**Searching crystals that contain gold for a wanted mean nearest-neighbour distance**

We search 9 crystals that contain gold for a mean nearest-neighbour distance of 2.87 Å, within 0.03 Å, using SevenNet-0 calculations in SevenNet 0.13.0, one candidate after another.

Known in advance is the mean atomic mass of each candidate, as listed here:

| candidate | structure | mean atomic mass (u) |
|---|---|---|
| Ag2AuSn3 | P6_3/mmc | 128 |
| AgAu2Sn | F-43m | 155 |
| Cu3Au4PdSn4 | C2/m | 130 |
| AlAuAsCl | R3m | 84 |
| YTlAgAuO4 | P-6m2 | 83 |
| CuAu2Sn | Heusler | 144 |
| TlAuO2 | P6_3/mmc | 108 |
| In2Au3Pd3Sn | P3m1 | 140 |
| MgAu4Sn | F-43m | 155 |

For crystals that contain gold, the mean atomic mass and the mean nearest-neighbour distance mostly rise together in earlier results, with a higher mean atomic mass going with a larger mean nearest-neighbour distance. The choice below follows this.

The first candidate is YTlAgAuO4, with a mean nearest-neighbour distance of 2.13 Å. Since the result is too low, we pick a crystal with a higher mean atomic mass, namely CuAu2Sn (144 u), and get 2.88 Å. This crystal matches the target of 2.87 Å within the tolerance, so it is the one we were looking for.